Which of 12 single layers reaches a minimum direct gap of 1.934 eV, within 0.100 eV? We answer by computing candidates in turn with WC in Quantum ESPRESSO. The following table lists the mean nearest-neighbour distance of every candidate from earlier calculations.

| candidate | mean nearest-neighbour distance (Å) |
|---|---|
| InI3 | 2.9218 |
| Al2SeS | 2.3824 |
| SnO | 2.2293 |
| WMoSe4 | 2.5232 |
| MgCl2 | 2.5074 |
| ScBiTeSe2 | 2.8204 |
| InBr3 | 2.6941 |
| InSbTe2Se | 2.9175 |
| ZnCl2 | 2.4517 |
| ScSbTe2Se | 2.8734 |
| Bi2Se3 | 2.8857 |
| ScAsTeSe2 | 2.7108 |

Among single layers, those with a larger mean nearest-neighbour distance mostly have a smaller minimum direct gap, according to earlier results. The search uses this trend.

We compute MgCl2 first and obtain 6.024 eV. This exceeds the target. The next candidate has a larger mean nearest-neighbour distance. We choose InI3, with 2.9218 Å, which yields 1.924 eV. This crystal is therefore the one sought, and the search ends.